The aim is the biaxial strain in the (0001) plane giving Ga2TeSe (P3m1) an in-plane stress of 0.8 GPa, within 0.2 GPa, found by PBE+D3(BJ) calculations in GPAW. Results are available solely for -1.6, -0.8, +0.8 and +1.6 %.

The first run, at −0.8 %, gives −0.8 GPa. It is known that more stretching needs more tensile stress. As the value obtained so far is too low, +1.6 % is chosen next and yields 1.4 GPa. A linear estimate places the target at about +0.95 %. The run at the nearest setting, +0.8 %, yields 0.7 GPa. This is within the tolerance of the target, and the search ends.